**Matching a target band gap of LiH2ClO (Cmcm) through adjustment of the share of Cl replaced by Br**

For LiH2ClO (Cmcm), the share of Cl replaced by Br is to be found at which the band gap equals 4.56 eV within 0.03 eV. To this end, a series of calculations is performed in ABINIT with PBEsol. Runs were possible at 0, 25, 50, 75 and 100 % only, and the discussion below is confined to these settings.

A first run is made at 100 %, yielding 4.48 eV. The value obtained at the extreme setting used first is too low. This leaves only the settings on one side to be examined, beginning with 75 %, for which the calculation gives 4.55 eV. This lies within the tolerance, and the search therefore ends after two runs.